Using r2SCAN+rVV10 in the unnamed plane-wave code, I searched 14 selenium-doped crystals for a substitution energy of 5.097 eV, within 0.200 eV, one calculation at a time.

Before choosing, it helps to look at the distance to the site's neighbours of the candidates, which earlier calculations have already supplied. The table below gathers them.

| candidate | crystal structure | defect | mean distance to neighbours (Å) |
|---|---|---|---|
| CaV2O6 | C2/m | Se-doped, cell of 54 atoms | 2.1873 |
| BaLiP | P-62m | Se-doped, cell of 27 atoms | 3.1239 |
| Ti2AlN | P6_3/mmc | Se-doped, cell of 32 atoms | 2.3175 |
| MoTe2 | – | Se-doped, sheet, cell of 36 atoms | 2.5365 |
| ScVO4 | I4_1/amd | Se-doped, cell of 36 atoms | 2.1820 |
| LiNbO2 | P6_3/mmc | Se-doped, cell of 32 atoms | 2.3765 |
| SiSnTe | P4/nmm | Se-doped, cell of 24 atoms | 2.8505 |
| CuPN2 | I-42d | Se-doped, cell of 40 atoms | 2.1976 |
| Ca2SiO4 | I4/mmm | Se-doped, cell of 35 atoms | 2.2997 |
| LiCl | Immm | Se-doped, +1.5% biaxial strain in the (110) plane, cell of 54 atoms | 2.6449 |
| Ge3N4 | P6_3/m | Se-doped, cell of 42 atoms | 1.9837 |
| PbO2 | Pa-3 | Se-doped, cell of 24 atoms | 2.5983 |
| Ag2HgGeTe3S | Cm | Se-doped, cell of 32 atoms | 2.5143 |
| Bi4Te3 | R-3m | Se-doped, cell of 28 atoms | 2.9029 |

For selenium-doped crystals, earlier results show a clear tendency: a larger distance to the site's neighbours mostly comes with a lower substitution energy. I let this guide the choice.

The search opens with Se-doped Ag2HgGeTe3S, whose substitution energy turns out to be 0.192 eV. The value is too low, so the next candidate has a smaller distance to the site's neighbours: Se-doped Ge3N4, at 1.9837 Å, giving 5.614 eV. The value is too high, so the next candidate has a larger distance to the site's neighbours: Se-doped ScVO4, at 2.1820 Å, giving 5.057 eV. This is the crystal I was looking for, and the search ends after three runs.